The aim here is to find the biaxial strain in the (0001) plane at which InP (wurtzite) has an in-plane stress of 2.682 GPa, give or take 0.300 GPa. Each run uses PBE+D3(BJ) in SIESTA 5.4.2. Runs can be done only at -2, -1, +1 and +2 %, and at no other settings.

At -2 %, the first result is -2.863 GPa.
-1 % comes next, because the value is too low and more stretching needs more tensile stress. This run gives -1.389 GPa.
The last two runs, joined by a straight line, suggest about +1.8 %. At +2 %, the nearest setting on offer, the result is 2.550 GPa.
Close enough to 2.682 GPa, so no further runs are needed.

The table below lists every run described above, in the order in which it was made.

| strain (%) | in-plane stress (GPa) |
|---|---|
| -2 | -2.863 |
| -1 | -1.389 |
| 2 | 2.550 |